Which of 12 crystals of space group P4/mmm has a minimum direct gap of 6.82 eV, within 0.30 eV? We calculate the minimum direct gap for one candidate at a time. Each run uses WC in GPAW.

Previous calculations provide the formation energy for all candidates. They are listed in the following table.

```
candidate,formation energy (eV/atom)
Cs2TaNbO6,-2.43
SrMgF4,-3.56
BaZrAl2O6,-2.95
K2TaNbO6,-2.67
SrCdF4,-3.01
SrCa2SbN,-1.09
BaZrGa2O6,-2.26
Mg2ZnCdO4,-1.90
SrCa2PN,-1.00
SrCa2AsN,-1.06
SrCaF4,-3.92
BaSrF4,-3.88
```

For crystals of space group P4/mmm, earlier results link two properties. A higher formation energy mostly comes with a smaller minimum direct gap. We pick candidates with this in mind.

First comes Mg2ZnCdO4. The calculated minimum direct gap is 2.27 eV. We are below the target. Next is SrCaF4, with a lower formation energy of -3.92 eV/atom. Its result is 7.02 eV. This is the crystal we were looking for. The search stops here.